# The hunt through crystals with the zinc-blende structure for a given maximum zone-centre phonon frequency without LO shift

The search covers 9 crystals with the zinc-blende structure, looking for one with a maximum zone-centre phonon frequency without LO shift of 1062.30 cm⁻¹, within 20.00 cm⁻¹. Each candidate is calculated separately with r2SCAN+D3(BJ)-ATM in the unnamed plane-wave code. From earlier calculations, the mean nearest-neighbour distance of each candidate is already known:

| candidate | mean nearest-neighbour distance (Å) |
|---|---|
| BP | 1.9585 |
| BAs | 2.0650 |
| BSb | 2.2650 |
| AlP | 2.3645 |
| GaP | 2.3523 |
| ZnSe | 2.4434 |
| ZnS | 2.3250 |
| BN | 1.5608 |
| ZnTe | 2.6349 |

Within crystals with the zinc-blende structure, earlier results link a larger mean nearest-neighbour distance to a lower maximum zone-centre phonon frequency without LO shift in most cases. That link steers the choice.

For BAs, the first candidate, the result is 703.25 cm⁻¹. That is too low, so the next candidate should have a smaller mean nearest-neighbour distance: BN, at 1.5608 Å. It gives 1049.04 cm⁻¹. That matches the target of 1062.30 cm⁻¹ within the tolerance, so the search ends with this crystal.